### Picking from crystals of two elements the crystal closest to a target mean nearest-neighbour distance

We look among 9 crystals of two elements for one whose mean nearest-neighbour distance is 2.4850 Å, to within 0.0600 Å. Each candidate is calculated separately with AM05 in ABINIT.

Known beforehand, the mean atomic mass of the candidates:

| candidate | structure | mean atomic mass (u) |
|---|---|---|
| SiSn | wurtzite | 73.40 |
| BN | WC type | 12.41 |
| BeO | wurtzite | 12.51 |
| SrSe | rock salt | 83.30 |
| ZnTe | wurtzite | 96.49 |
| AlAs | zinc blende | 50.95 |
| CaH2 | fluorite | 14.03 |
| Rb2S | antifluorite | 67.67 |
| CsBr | rock salt | 106.41 |

The choice is guided by earlier results for crystals of two elements, in which a higher mean atomic mass mostly meant a larger mean nearest-neighbour distance.

Rb2S first. Its mean nearest-neighbour distance is 3.3776 Å. Too high. So next a crystal with a lower mean atomic mass: CaH2, whose mean atomic mass is 14.03 u. It gives 2.3355 Å. Too low. So next a crystal with a higher mean atomic mass: AlAs, whose mean atomic mass is 50.95 u. It gives 2.4616 Å. This crystal meets the condition, and the search ends here.